At what pressure does the mean nearest-neighbour distance of ZrWMo2N4 (P2/m) reach 2.161 Å, within 0.001 Å? Calculations with AM05 in SIESTA 5.4.2 answer this. Calculations can be run at 0, 1.5, 3 and 4.5 GPa and at no other settings.

The search starts at 4.5 GPa. The result there is 2.159 Å.

A value that is too low calls for a change of setting. It is known that pressure usually brings the atoms closer together. This points to 1.5 GPa. With 1.5 GPa, the value is 2.164 Å.

The last two points, joined by a straight line, meet the target at about 3.3 GPa. The closest setting on offer is 3 GPa. There the value is 2.161 Å.

That is within the allowed distance from 2.161 Å. The search is complete.

The following table collects the runs discussed above, from first to last.

```
pressure (GPa)  mean nearest-neighbour distance (Å)
4.5                                           2.159
1.5                                           2.164
3                                             2.161
```